### Selecting a crystal by density of states near the Fermi level among crystals of space group Cmmm

Here, 13 crystals of space group Cmmm are candidates, and the task is to find one whose density of states near the Fermi level is 0.83 states/eV per atom, within 0.05 states/eV per atom. Density of states near the Fermi level is calculated for each in turn with PW91 in SIESTA. Before these calculations, all structures were relaxed with PBE. Known values of mean atomic mass for all candidates are as follows.

```
candidate    mean atomic mass (u)
RhIrO4                      59.85
MnFe6Pt                     73.14
HfNb                       135.70
TaVO4                       49.31
ZrHfCo4Si4                  61.78
BeAl2Ni3                    39.84
Ni3Pd                       70.62
TiVO4                       27.13
La2AlGa3Ni2                 78.92
VWO4                        49.80
TaMo5                      110.12
TaWO4                       71.46
TaMn                       117.94
```

Guiding the choice here is a trend from earlier results for crystals of space group Cmmm, in which a higher mean atomic mass mostly comes with a higher density of states near the Fermi level.

For the first candidate, ZrHfCo4Si4, the result is 0.54 states/eV per atom.

Too low. Next comes MnFe6Pt, whose mean atomic mass is higher at 73.14 u, and it gives 0.86 states/eV per atom.

That value lies within the tolerance, and the search among crystals ends here after two runs.